Calculations with PBEsol in GPAW 26.7.0 were used to determine the strain along [010] under uniaxial stress at which NbMo3 (Cmmm) attains a density of 10.09 g/cm³, within 0.01 g/cm³. Only the settings -2, -1, 0, +1 and +2 % are accessible in the present set of runs.

We started at 0 %, which gives 10.02 g/cm³. At this stage the result was too low. It is known that stretching a crystal usually lowers its density, so −2 % was chosen next, giving 10.09 g/cm³. This lies within the tolerance, and the search for 10.09 g/cm³ ended after two runs.